# Strain along [0001] under uniaxial stress and the transverse strain of Li4Mg2SnPb (R-3m)

At which strain along [0001] under uniaxial stress does the transverse strain of Li4Mg2SnPb (R-3m) reach −0.09 %, within 0.01 %? Calculations with r2SCAN in VASP answer this. We can compute results at -3, -1.5, +1.5 and +3 %, and at no other setting.

First, a run at −3 %. It gives 0.08 %.

The value so far is too high. It is known that a crystal that is stretched in one direction usually shrinks across it. The next run therefore used +1.5 % and gave −0.04 %.

Drawing a straight line through the last two results gives about +3.4 %. The run at +3 %, the nearest setting, yields −0.09 %.

This matches the target within the tolerance, so the search ends after three runs.